**Tuning the density of HfTiSi2 (Pmc2_1) by biaxial strain in the (001) plane**

The aim was to find the biaxial strain in the (001) plane that brings the density of HfTiSi2 (Pmc2_1) to 6.909 g/cm³, within 0.020 g/cm³. I calculated it with PET-OMat-S in UPET 0.3.1. My runs can be set up at 0, +1.5, +3 and +4.5 % and nowhere else.

I started at +3 %, which gives 7.039 g/cm³. The current value is too high. From physics, stretching a crystal usually lowers its density. The next setting is therefore +4.5 %, and there the value is 6.914 g/cm³. This is within the tolerance, so I ended the search here.